## Locating a target electron affinity among films with (11-20) faces

Which of 11 films with (11-20) faces has an electron affinity of 3.7 eV, within 0.1 eV? We answer this by calculating candidates one by one with r2SCAN in VASP.

Earlier calculations provide the band gap of each candidate, and we list these values here.

```
candidate	crystal structure	film	band gap (eV)
SiC(11-20)	wurtzite	6.2 Å, H-capped	3.839
Cd2HgTe2Se(11-20)	P3m1	4.5 Å	1.913
CaCuSb(11-20)	P6_3/mmc	4.4 Å	1.325
AlGeP(11-20)	P3m1	7.8 Å	0.724
ScInN2(11-20)	P3m1	5.3 Å	1.178
LaY3O6(11-20)	P3m1	7.4 Å	3.284
MgBe2As2(11-20)	P-3m1	3.8 Å	2.226
Ga2BSbAs2(11-20)	P3m1	3.9 Å	1.564
Ga2AsN(11-20)	P3m1	3.6 Å	2.415
MgBeSe2(11-20)	P3m1	7.8 Å	3.714
NaCoO2(11-20)	R-3m	5.8 Å	0.520
```

For films with (11-20) faces, a larger band gap mostly goes with a smaller electron affinity, as earlier results show. We use this to choose among the candidates.

Starting with AlGeP(11-20), we obtain 4.6 eV. The result is too high. Following the rule of thumb, we pick Cd2HgTe2Se(11-20), which has a larger band gap of 1.913 eV, and obtain 3.7 eV. This is the crystal that was sought, so the search ends here.